We're looking through 11 crystals of space group P1 that contain oxygen for a band gap of 2.70 eV, with a tolerance of 0.20 eV. The band gap of each candidate is calculated with PBE in VASP as we go. Here is the formation energy for every candidate, taken from earlier calculations:

```
candidate    formation energy (eV/atom)
TaAlO4                            -2.86
V2WMoO8                           -2.01
Al5GaWO12                         -2.56
ZrWO5                             -2.63
ZrHfSi2N4O2                       -1.76
AlInSiGeO7                        -2.23
Al3Ga2CuO8                        -2.21
LuScSiGeO7                        -2.91
Ti3GeAs4O2                        -0.92
ZrTiSi2O8                         -2.98
AlInAg2O4                         -1.47
```

Going by earlier results for crystals of space group P1 that contain oxygen, those whose formation energy is higher mostly have a band gap that is smaller. That steers the next pick.

1. The first candidate is ZrTiSi2O8, and it gives 4.09 eV.
2. The value is too high. A crystal with a higher formation energy is taken next, Al5GaWO12 (-2.56 eV/atom), and gives 3.03 eV.
3. The result exceeds the target, and the search turns to a higher formation energy. The choice is AlInSiGeO7, at -2.23 eV/atom, which yields 2.79 eV.

So this is the crystal we were looking for.